# The density of crystals that contain scandium and the search for a prescribed value

Among 9 crystals that contain scandium, a crystal is sought whose density is 6.1 g/cm³, to within 0.1 g/cm³. For this purpose the density is calculated candidate by candidate with PBEsol using Quantum ESPRESSO 7.5.

For all candidates the mean atomic mass is known in advance. The values are given in the following table.

```
candidate	structure	mean atomic mass (u)
Sc2CuSiN4	P-6m2	30
ScAl2InN4	Imma	34
Sc2GaInN4	P2/m	41
Sr2ScNbO6	P4/mmm	41
Sc3AlN4	P2_1/m	27
Ba2Sc4ZrHfO12	Pm	46
ScPd2Sn	Heusler	94
ScIn5N6	P-4m2	59
ScRhTe	half-Heusler	92
```

In earlier results for crystals that contain scandium, the density mostly rises with the mean atomic mass, a higher mean atomic mass going with a higher density. This trend guides the selection. As the first candidate, Sr2ScNbO6 is taken. Its density comes out as 5.2 g/cm³. Since the value falls short of the target, a candidate with a higher mean atomic mass is chosen, namely ScIn5N6 (59 u). The calculation yields 6.4 g/cm³. If the last two results are joined by a straight line, the target corresponds to a mean atomic mass of about 54 u. Among the remaining crystals, Ba2Sc4ZrHfO12, at 46 u, lies nearest. It yields 6.1 g/cm³. The target is met by Ba2Sc4ZrHfO12, for which 6.1 g/cm³ is obtained. In all, three runs were required.